I ask which of 14 crystals of space group P-3m1 has a longitudinal speed of sound of 4.31 km/s, within 0.20 km/s, and calculate the longitudinal speed of sound for one candidate at a time with PET-MAD-S 1.6 in UPET 0.3.1.

The table below gives the known mean atomic mass of all candidates.

| candidate | mean atomic mass (u) |
|---|---|
| TiAlWC | 67.67 |
| KTlCl2 | 78.59 |
| SrHfBr2 | 106.48 |
| Lu2ScAl9 | 53.14 |
| Nb4Si2CN | 56.73 |
| V2In4O7 | 51.78 |
| KTlBr2 | 100.82 |
| Mg2PbSe3 | 82.12 |
| InCu2Au | 109.72 |
| ZrHfVN3 | 60.45 |
| ZrNbN2 | 53.04 |
| Ag2AuSn | 132.85 |
| AlGa2N3 | 34.74 |
| KTlI2 | 124.32 |

Earlier results for crystals of space group P-3m1 show that those with a higher mean atomic mass mostly have a lower longitudinal speed of sound, and I use this to guide the choice.

TiAlWC comes first and gives 6.09 km/s.

To bring the value down I take KTlBr2, whose mean atomic mass of 100.82 u is higher. It yields 2.39 km/s.

On a straight line through the last two results the target lies at a mean atomic mass of about 83.62 u, so I go to Mg2PbSe3, which comes nearest among the rest at 82.12 u. It yields 4.25 km/s.

This crystal meets the target of 4.31 km/s, so the search ends here.